Question: which of 10 crystals of space group P-6m2 has a transverse speed of sound of 2.755 km/s, within 0.070 km/s? The transverse speed of sound is calculated with SevenNet-l3i5+D3(BJ) in SevenNet 0.13.0, one candidate at a time.

Known mean atomic mass of the candidates:

| candidate | mean atomic mass (u) |
|---|---|
| YBe2N2Cl | 28.4 |
| ScGaIn2O6 | 44.0 |
| KCdCClO3 | 35.3 |
| YSc2AlO6 | 30.2 |
| Be2InN2Cl | 32.7 |
| KCdHCO3 | 30.4 |
| Sc2AlInO6 | 32.8 |
| Ga2InCuO4 | 47.7 |
| ScBe2N2Cl | 21.1 |
| AlGaIn2O6 | 42.2 |

Among crystals of space group P-6m2, a higher mean atomic mass mostly goes with a lower transverse speed of sound, according to earlier results. The choice of the next candidate follows this trend. First, Be2InN2Cl is calculated, giving 3.876 km/s. The result is too high. ScGaIn2O6, with a higher mean atomic mass of 44.0 u, follows and gives 3.247 km/s. The value is above the target. The next candidate, Ga2InCuO4, has a higher mean atomic mass (47.7 u) and gives 2.788 km/s. This is within the tolerance of the target, so this crystal is the one sought.